The pressure is sought at which InP (wurtzite) has a band gap of 0.500 eV, with a tolerance of 0.006 eV. Calculations with PBEsol in FLEUR decide the question. The geometries were taken from a prior relaxation with PBE. The set of permitted settings is restricted to 0, 0.5, 1 and 1.5 GPa.

At 0.5 GPa the calculation yields 0.454 eV.

This is too low. A single run does not show the direction of change, so a second run is made at 1 GPa, giving 0.497 eV.

The result lies within the tolerance, so the search ends here.